We want to find the biaxial strain in the (0001) plane at which Zn2AlGa3O8 (R-3m) has a density of 5.49 g/cm³, to within 0.01 g/cm³. The calculations use MACE-MPA-0 in MACE 0.3.16. Only the settings -1.5, -0.75, 0, +0.75 and +1.5 % can actually be computed here.

The first run, at +0.75 %, gives 5.51 g/cm³. So far the result is too high. We know that stretching a crystal usually lowers its density. That points us to +1.5 %, and this run gives 5.45 g/cm³. The target of 5.49 g/cm³ lies between the results for +0.75 % and +1.5 %, but neither is within the tolerance. The closest is +0.75 %, with 5.51 g/cm³. A straight line between the two results would reach the target at about +1.00 %.